The task was to set the pressure so that TiAlBi2O6 (I4/m) had a lattice parameter a of 5.30 Å, within 0.01 Å. Calculations with PBEsol in CP2K answered it. The answer had to come from runs at 0, 3, 6 and 12 GPa. Those were the only settings allowed.

At 0 GPa, the first run gave 5.41 Å. We had a value that was too high. The physics was clear: pressure usually shortens the lattice parameters. So 6 GPa came next. Its result was 5.35 Å. We drew a straight line through the last two results. It hit the target near 11.0 GPa. We ran the closest setting, 12 GPa, and got 5.30 Å. The target was 5.30 Å, and this result fell within the tolerance. The search ended.